**Finding a crystal with a wanted longitudinal speed of sound among crystals that contain nickel**

Here we look for a crystal with a longitudinal speed of sound of 5.556 km/s, within 0.100 km/s, among 16 crystals that contain nickel. One candidate at a time is calculated with PET-OMat-S using UPET 0.3.1.

The mean atomic mass of each candidate is already known, as listed in the table below.

| candidate | mean atomic mass (u) |
|---|---|
| Zn2NiAuGe2 (R3m) | 88.61 |
| Al3Ni2Ru (Cmmm) | 49.90 |
| Fe2Co5Ni (P4/mmm) | 58.13 |
| CdNi2Au2Ge (P-6m2) | 116.06 |
| ZnCdNi4O8 (I-4) | 38.61 |
| Ni3PdSi4 (Pm) | 49.35 |
| NiCuPt (half-Heusler) | 105.77 |
| CrNi10W (Cm) | 68.56 |
| CoNi2Pt2 (R3m) | 113.30 |
| NiSi (Pnma) | 43.39 |
| TaAl3Ni2 (P4/mmm) | 63.21 |
| MnCoNiPt (Pmmm) | 91.91 |
| V2NiPtSi2 (R3m) | 68.64 |
| GaNiIrBi (Pmn2_1) | 132.40 |
| NbNiSi (half-Heusler) | 59.89 |
| TiCoNiSi6 (I4mm) | 37.11 |

Here a trend helps: among crystals that contain nickel, a higher mean atomic mass mostly goes with a lower longitudinal speed of sound, according to earlier results. This guides which candidate to try next.

As a first try, CdNi2Au2Ge gives 3.552 km/s. That falls short, so the next candidate is TaAl3Ni2, with a lower mean atomic mass of 63.21 u. Its result is 5.786 km/s. Using a straight line through the two latest results, the estimate is a mean atomic mass of about 68.65 u. Of the candidates left, V2NiPtSi2 (68.64 u) is closest, and its result is 5.548 km/s. That value is close enough to the target of 5.556 km/s, and this crystal is the one the search was after. It took three runs.